The aim is to find the shear strain between [110] and [001] at which GaAs (zinc blende) has a minimum direct gap of 1.02 eV to within 0.01 eV. Each run is an HSE06@PBE calculation in GPAW 26.7.0. Structure relaxation had been done beforehand with PBEsol. Calculations are available only at 0, +0.75, +1.5 and +2.25 %.

The search begins at 0 %, with a result of 1.13 eV. Since the first run, at the extreme setting, came out too high, the search can only move in one direction. +1.5 % comes next and gives 1.06 eV. By a linear estimate, the target lies at about +2.36 %. The next run uses +2.25 %, the nearest available, and gives 1.02 eV. This is within the tolerance, so the search ends after three runs.